Which of 9 crystals that contain titanium has a volume per atom of 14.874 Å³, to within 0.300 Å³? The volume per atom is calculated with PBE in VASP, one candidate at a time.

The candidates, with their known mean atomic mass:

| candidate | mean atomic mass (u) |
|---|---|
| TiGe3As4O2 (P1) | 59.74 |
| TiGe3O8 (Pmmm) | 32.81 |
| Ti8Al2C3N3 (P-3m1) | 32.18 |
| Ti3NiSi8 (Pm-3m) | 35.58 |
| TiTaSiGe (Pmm2) | 82.38 |
| TiCu (P3m1) | 55.71 |
| ZrTiFe4 (P-3m1) | 60.41 |
| Ti3GaN4 (Pm-3m) | 33.67 |
| Ti2MnGaSi3 (Cmcm) | 43.52 |

Earlier results suggest a rule for crystals that contain titanium. Those with a higher mean atomic mass mostly show a larger volume per atom, and the next candidate is picked accordingly. First candidate: TiGe3O8. It gives 10.019 Å³. Since the value is too low, TiCu is chosen for its higher mean atomic mass of 55.71 u. Its result is 14.730 Å³. The crystal matches the target of 14.874 Å³, so no further crystals need checking.